Among 14 crystals that contain tellurium, the one sought has an entropy at 298 K of 43.09 J/(K·mol of atoms), allowing 0.90 J/(K·mol of atoms). Its entropy at 298 K is obtained candidate by candidate with PBEsol in Quantum ESPRESSO 7.5. The table lists the candidates with their known mean atomic masses.

| candidate | structure | mean atomic mass (u) |
|---|---|---|
| Sr4TeS3 | Pm-3m | 71.8 |
| Mg3ZnTe4 | P-43m | 81.1 |
| MgZn3Te4 | P-43m | 91.4 |
| MgCdTe2 | R3m | 98.0 |
| AlAgTe2 | I-42d | 97.5 |
| Be2TeSe | P-4m2 | 56.1 |
| CsYTe2 | R-3m | 119.3 |
| CdTe | zinc blende | 120.0 |
| Li8TeS3 | Pm-3m | 23.3 |
| RhTe | NiAs type | 115.3 |
| PdTe | NiAs type | 117.0 |
| Na5Li3Te4 | P-43m | 53.8 |
| YTe | WC type | 108.3 |
| MgTe | rock salt | 76.0 |

Earlier results for crystals that contain tellurium show that those with a higher mean atomic mass mostly have a higher entropy at 298 K. This guides the choice among the candidates.

A first calculation, for Sr4TeS3, yields 38.30 J/(K·mol of atoms). With the result too low, MgZn3Te4 is chosen for its higher mean atomic mass of 91.4 u. It returns 40.51 J/(K·mol of atoms). Joining the two latest results by a straight line points to a mean atomic mass of roughly 114.3 u. RhTe, with 115.3 u, is nearest among those left and yields 40.03 J/(K·mol of atoms). Against expectation, the result for RhTe moves away from the target, so mean atomic mass is not the only influence. With the result too low, CsYTe2 is chosen for its higher mean atomic mass of 119.3 u. It returns 48.12 J/(K·mol of atoms). With the result too high, PdTe is chosen for its lower mean atomic mass of 117.0 u. It returns 43.50 J/(K·mol of atoms). This crystal matches the target of 43.09 J/(K·mol of atoms) and is the one that was looked for. The search ends after five runs.